# A survey of crystals that contain copper for a target formation energy

There are 8 crystals that contain copper to choose from, and the aim is a formation energy of -0.53 eV/atom, within 0.05 eV/atom. Each candidate's formation energy is computed separately at the SevenNet-l3i5 level in SevenNet. From earlier work, the mean nearest-neighbour distance is available for each of the candidates, and is collected in the following table.

\begin{tabular}{lr}
\hline
candidate & mean nearest-neighbour distance (Å) \\
\hline
Al6CoCu4Ir (P2/m) & 2.48 \\
NiCu3 (Cu3Au type) & 2.54 \\
AlCuRh2 (P4/mmm) & 2.59 \\
Hf2InCuO6 (P4/mmm) & 2.20 \\
Al3CuIr (P3m1) & 2.49 \\
Al4CoNi2Cu (Pmmm) & 2.50 \\
Al2NiCu2 (R3m) & 2.53 \\
BaCuSnO4 (I4mm) & 2.13 \\
\hline
\end{tabular}

Earlier results for crystals that contain copper show that those with a larger mean nearest-neighbour distance mostly have a higher formation energy, and this guides the choice of candidate. Starting with Al2NiCu2, one obtains a formation energy of -0.17 eV/atom. This is too high, so a crystal with a smaller mean nearest-neighbour distance is taken next: Al3CuIr, whose mean nearest-neighbour distance is 2.49 Å. It gives -0.63 eV/atom. A linear estimate places the target at a mean nearest-neighbour distance of about 2.50 Å, and the remaining candidate nearest to it is Al4CoNi2Cu, whose mean nearest-neighbour distance is 2.50 Å. Its result is -0.56 eV/atom. The target of -0.53 eV/atom is matched to within the tolerance, and the search among the crystals stops here.